Searching among crystals that contain zirconium for a given formation energy

Among 11 crystals that contain zirconium, the aim was to find one with a formation energy of -2.581 eV/atom, within 0.100 eV/atom. Each candidate was calculated separately with r2SCAN in the unnamed plane-wave code. From earlier calculations, the mean nearest-neighbour distance of every candidate was already known. These values are listed below.

```json
[
  {"candidate": "ZrTiTa2W2", "structure": "Pmma", "mean nearest-neighbour distance (Å)": 2.767},
  {"candidate": "Zr3O2", "structure": "R-3c", "mean nearest-neighbour distance (Å)": 2.257},
  {"candidate": "ZrNi4Sn", "structure": "F-43m", "mean nearest-neighbour distance (Å)": 2.564},
  {"candidate": "ZrSiSnC", "structure": "P3m1", "mean nearest-neighbour distance (Å)": 2.290},
  {"candidate": "ZrCu", "structure": "P4/nmm", "mean nearest-neighbour distance (Å)": 2.700},
  {"candidate": "Sr2ZrTiO6", "structure": "Amm2", "mean nearest-neighbour distance (Å)": 2.071},
  {"candidate": "Li5ZrAs2N", "structure": "P4/mmm", "mean nearest-neighbour distance (Å)": 2.251},
  {"candidate": "ZrHfMo2O8", "structure": "C222", "mean nearest-neighbour distance (Å)": 2.027},
  {"candidate": "ZrVN2", "structure": "Pmm2", "mean nearest-neighbour distance (Å)": 2.163},
  {"candidate": "ZrGeO4", "structure": "I-4m2", "mean nearest-neighbour distance (Å)": 1.923},
  {"candidate": "Zr2V2WMo", "structure": "C2/m", "mean nearest-neighbour distance (Å)": 2.774}
]
```

For crystals that contain zirconium, earlier results had shown that a larger mean nearest-neighbour distance mostly went with a higher formation energy. The next candidate was chosen with this in mind.

The first candidate was Zr3O2, with a calculated formation energy of -2.299 eV/atom. Since the result was above the target, I moved to a smaller mean nearest-neighbour distance and took Li5ZrAs2N (2.251 Å). This gave -0.867 eV/atom. For Li5ZrAs2N, the result went the wrong way, against the rule of thumb. The mean nearest-neighbour distance was therefore not the whole story, and the search continued. Because the result was too high, the search turned to a smaller mean nearest-neighbour distance. ZrGeO4, with a mean nearest-neighbour distance of 1.923 Å, gave -2.634 eV/atom. ZrGeO4 met the target with -2.634 eV/atom, after three runs.